Target: a maximum zone-centre phonon frequency without LO shift of 437 cm⁻¹, within 20 cm⁻¹, among 11 crystals that contain potassium. Each candidate is calculated in turn with PBEsol in VASP.

Each candidate's mean atomic mass is known from the start. The values are as follows.

```
candidate	mean atomic mass (u)
KI (CsCl type)	83.0
KCoO2 (R-3m)	32.5
KMnAgS2 (I-4m2)	53.2
KICl2 (R-3m)	59.2
KMnCuS2 (I-4m2)	44.3
KClO3 (R3m)	24.5
K2PdO2 (Immm)	43.3
KAsO2 (R-3m)	36.5
K5ICl4 (R-3m)	46.4
KI (rock salt)	83.0
KBi2 (cubic Laves)	152.4
```

The choice was guided by earlier results for crystals that contain potassium: where the mean atomic mass is higher, the maximum zone-centre phonon frequency without LO shift is mostly lower.

The search starts with KBi2, for which a maximum zone-centre phonon frequency without LO shift of 103 cm⁻¹ is obtained.

The value lies below the target. A lower mean atomic mass is therefore sought, and KI (CsCl type), at 83.0 u, gives 75 cm⁻¹.

The result for KI (CsCl type) moved away from the target, against the rule of thumb. So the mean atomic mass is not all that counts. The search continues. Since the last value falls short of the target, a candidate with a lower mean atomic mass is chosen. KAsO2 (36.5 u) gives 441 cm⁻¹.

This crystal meets the target. The search was completed in three runs.